SnS2 (single layer): choosing the biaxial strain in its plane to obtain a given mean nearest-neighbour distance

Calculations with GPAW, using rSCAN, are employed to determine the biaxial strain in its plane at which the mean nearest-neighbour distance of SnS2 (single layer) equals 2.5697 Å to within 0.0020 Å. Calculations are, however, available only at 0, +1.5, +3 and +4.5 %, so the answer must be drawn from these settings alone.

We begin at +1.5 %, which gives 2.5853 Å. 0 % is the setting taken next. The reasoning is straightforward: the value is at present too high, and stretching a crystal usually moves its atoms apart. At 0 % the calculation gives 2.5697 Å. This agrees with the target of 2.5697 Å to within the tolerance, and the search ends after two runs.